**Target minimum direct gap of ScAlIn2O6 (R3): search over strain along [1-100] under uniaxial stress**

At which strain along [1-100] under uniaxial stress does the minimum direct gap of ScAlIn2O6 (R3) reach 2.497 eV, within 0.007 eV? This is determined by calculations with PBEsol in SIESTA 5.4.2. No settings other than 0, +1, +2 and +3 % were considered in the calculations.

The value obtained in the first run, at 0 %, is 2.546 eV. The extreme setting used first gave too high a value. Consequently, only the settings on one side were left to be tried, and the run with +2 % followed, yielding 2.482 eV.

Since the target falls between the results at 0 % and +2 %, the next run is made at +1 %, between the two. It yields 2.516 eV. No setting met the tolerance. The target 2.497 eV lies between the results for the neighbouring settings +1 % and +2 %, but neither result falls within the tolerance. The closest result, 2.482 eV, was obtained with +2 %. A linear interpolation between the two results reaches the target at about +1.6 %.